We look for the biaxial strain in the (0001) plane at which the elastic constant C33 of AlN (wurtzite) reaches 270 GPa within 7 GPa, and answer this with PBEsol calculations in Quantum ESPRESSO. The available settings are 0, +1.5, +3 and +4.5 %, and no others.

A first calculation at 0 % gives 357 GPa. A first result above the target at the outermost setting leaves only one direction open. The search therefore turns to +1.5 % and finds 313 GPa. A straight line through the two latest results crosses the target near +3.0 %. We therefore calculate at +3 %, the nearest setting, and get 267 GPa. The result meets the target within the tolerance, and the search stops after three runs.

The following table gathers all runs from this section in the order of their execution.

```
strain (%)  C33 (GPa)
0                 357
1.5               313
3                 267
```